The goal is a minimum direct gap of 0.35 eV for W3Te4Se2 (P3m1), give or take 0.01 eV. The question is what strain along [1-100] under uniaxial stress gets there. We use rev-vdW-DF2 calculations in Quantum ESPRESSO to find out. Runs were possible at a fixed set of settings only. These were -1.6, -0.8, 0, +0.8 and +1.6 %.

The search begins at 0 %, with a result of 0.43 eV. The result is above the target. We need a second point to learn the direction. At -1.6 %, we get 0.50 eV.

Fitting a straight line to the last two runs gives about +1.83 %. So the next run is at +1.6 %. It gives 0.36 eV. This is close enough to the target of 0.35 eV. The search stops after three runs.